# Screening crystals of space group P-6m2 that contain tantalum for a target formation energy

Which of 12 crystals of space group P-6m2 that contain tantalum has a formation energy of 0.431 eV/atom, within 0.060 eV/atom? The candidates are calculated one by one with PBEsol in GPAW 26.7.0.

For each candidate, the volume per atom has been obtained in earlier calculations. These values are as follows.

| candidate | volume per atom (Å³) |
|---|---|
| TaInO2 | 13.651 |
| Ta2NbCN2 | 10.829 |
| TaNi6W | 11.725 |
| TaVCo6 | 11.096 |
| TaVN2 | 9.631 |
| TaNb4C2N3 | 10.856 |
| HfTaNi6 | 12.175 |
| HfTa3 | 18.848 |
| Ta2MoN3 | 10.416 |
| TiTaSi2 | 15.163 |
| TiTaAlC | 13.846 |
| BaLu2Ta | 27.515 |

For crystals of space group P-6m2 that contain tantalum, earlier results indicate that the formation energy is mostly higher where the volume per atom is larger. The choice of the next candidate follows this.

The first candidate is TaInO2, whose formation energy comes out as -1.914 eV/atom. With the value too low, HfTa3 is chosen next for its larger volume per atom of 18.848 Å³. Its result is 0.296 eV/atom. Since the value is too low, a candidate with a larger volume per atom follows, namely BaLu2Ta with 27.515 Å³. The calculation gives 0.449 eV/atom. This identifies the crystal sought, after three runs.